### Matching a wanted volume per atom within crystals that contain iodine

Among 12 crystals that contain iodine, find one with a volume per atom of 34.1 Å³ (tolerance 0.7 Å³). Calculations: PBE in GPAW, one candidate per run. Known mean atomic mass of each candidate:

\begin{tabular}{lrr}
\hline
candidate & structure & mean atomic mass (u) \\
\hline
NaI & CsCl type & 74.95 \\
Na2LiSbI6 & P4/m & 93.61 \\
BaPbPI & Pmm2 & 125.60 \\
RbPbI3 & cubic perovskite & 134.67 \\
InI & CsCl type & 120.86 \\
ScSnSe2I & I-4m2 & 89.70 \\
Na4I3Cl & Pm-3m & 63.51 \\
Li2AlInI6 & Fm-3m & 91.71 \\
Ba6SiGeI4 & Fdd2 & 119.36 \\
NaCuI2 & P4/mmm & 85.08 \\
CsRb2KI2Br2 & I-4m2 & 94.57 \\
Rb2Ge2I3Cl3 & Pmmm & 80.32 \\
\hline
\end{tabular}

Among crystals that contain iodine, those with a higher mean atomic mass have mostly had a larger volume per atom in earlier results. That guides which candidate to try.

RbPbI3 goes first and gives a volume per atom of 52.1 Å³. Above the target. A lower mean atomic mass is tried with Rb2Ge2I3Cl3 (80.32 u), which gives 36.2 Å³. A linear estimate from the last two points gives a mean atomic mass of about 73.14 u. NaI (74.95 u) is nearest and gives 33.6 Å³. This crystal fits, so the search stops.